Among 9 crystals of space group Fm-3m, we seek a crystal whose volume per atom equals 49.1 Å³ to within 1.0 Å³. Candidates are calculated one after the other with PBE, using the unnamed plane-wave code.

The candidates are listed below with their mean atomic mass, which is known beforehand.

| candidate | mean atomic mass (u) |
|---|---|
| LiInTl2F6 | 64.5 |
| KSn2BiO6 | 58.1 |
| Ca2TiRuO6 | 32.5 |
| Rb2SiF6 | 34.8 |
| CaLaTi2O6 | 37.1 |
| ZrTiPb2O6 | 64.9 |
| Rb3Bi | 116.3 |
| Cs2SnI6 | 127.3 |
| Sr2ZrSnO6 | 48.1 |

The selection relies on a trend found earlier for crystals of space group Fm-3m: a higher mean atomic mass mostly accompanies a larger volume per atom.

The search begins with Ca2TiRuO6. Its volume per atom is 11.8 Å³.

Being below the target, the result points to a crystal with a higher mean atomic mass. For Rb3Bi, with 116.3 u, the calculation gives 47.8 Å³.

Joining the two most recent results by a straight line indicates a mean atomic mass of about 119.3 u. Among those left, Cs2SnI6 (127.3 u) lies nearest and gives 48.5 Å³.

This crystal is therefore the one sought, and the search ends.